**Biaxial strain in the (100) plane as a means of setting the minimum direct gap of Ba2TiSnO6 (Pmm2)**

At which biaxial strain in the (100) plane does the minimum direct gap of Ba2TiSnO6 (Pmm2) attain 2.31 eV, within a tolerance of 0.03 eV? This question is addressed by PBE calculations in Quantum ESPRESSO. In the present work, only the settings -2.4, -1.2, 0, +1.2 and +2.4 % were accessible to calculation.

We begin at 0 %, which gives 2.19 eV. The first value is below the target, and a single point cannot show the trend. A run at −2.4 % therefore follows, giving 2.47 eV.

From a linear estimate through the last two points, the target is expected near −1.0 %. We therefore run at −1.2 %, the closest available setting, and obtain 2.33 eV. With this result inside the tolerance, the search is complete after three runs in total.